In this exercise we search among 10 crystals of four elements for one whose degree of spin polarisation near the Fermi level is 70 % within 3 %. Each candidate is calculated in turn with r2SCAN in GPAW.

Earlier calculations give the mean nearest-neighbour distance of each candidate, as listed in the table below.

```
candidate	structure	mean nearest-neighbour distance (Å)
Ba2TaFeO6	P4/mmm	2.15
BaFe2SnO6	P4/mmm	2.09
TiAl3Co3W	R-3m	2.62
SrCaRu2O6	Imm2	2.06
CaRu2PbO6	I-42m	2.09
SrCaRu2O6	I-42m	2.08
CoCuRhIr	P3m1	2.58
Ba2VPN4	P4mm	2.06
CoNi2Pt3Si3	I-4m2	2.40
MnCu2SnSe4	I-42m	2.46
```

For crystals of four elements, earlier results indicate that mean nearest-neighbour distance and degree of spin polarisation near the Fermi level mostly run against each other. A larger mean nearest-neighbour distance tends to mean a smaller value of degree of spin polarisation near the Fermi level, and we let this steer the search.

First we calculate CoNi2Pt3Si3 and obtain a degree of spin polarisation near the Fermi level of 18 %. Since the result is too low, we choose SrCaRu2O6 (Imm2), whose mean nearest-neighbour distance of 2.06 Å is smaller. The calculation gives 100 %. A linear estimate from the last two points places the target at a mean nearest-neighbour distance of roughly 2.18 Å. We therefore take Ba2TaFeO6 (2.15 Å), the nearest of those left, and obtain 71 %. This crystal is therefore the one we were looking for.